At which pressure does the band gap of Tl6SbAsO6 (Cm) reach 1.224 eV, within 0.001 eV? Runs with PBE in VASP answer this. Only the settings 0, 1, 2 and 3 GPa are available for calculation, and no values in between can be run.

The first run, at 3 GPa, gives 1.171 eV. The search began at the limit of the available settings, and the result there was too low. With only one direction left open, the next run took 1 GPa and returned 1.226 eV. Since the target falls between the results at 1 GPa and 3 GPa, the next run is at 2 GPa, between them. It gives 1.224 eV. That result is within the tolerance, and the search stops after three runs.